Target: a formation energy of -1.8756 eV/atom, within 0.0500 eV/atom. Candidates: 11 crystals of space group C2/m. Method: LDA in Quantum ESPRESSO, one candidate per run.

Known beforehand for all candidates is the mean atomic mass, given here:

| candidate | mean atomic mass (u) |
|---|---|
| TaCr5N6 | 43.7 |
| AgBiO2 | 87.2 |
| Sc2Al2InN5 | 32.9 |
| Co3Pd4 | 86.1 |
| TaW5N6 | 98.7 |
| LiNbO3 | 29.6 |
| TaMo5N6 | 62.1 |
| ScAlN2 | 25.0 |
| ScGaN2 | 35.7 |
| Sc2AlGa3N6 | 34.2 |
| Y6ScAlN8 | 44.8 |

The search is guided by earlier results for crystals of space group C2/m, in which a higher mean atomic mass mostly came with a higher formation energy.

1. The search starts with Co3Pd4, which gives 0.0709 eV/atom.
2. Since the value is above the target, the search moves to a lower mean atomic mass. ScAlN2, at 25.0 u, yields -1.8562 eV/atom.

This crystal is the one sought, and the search stops after two runs.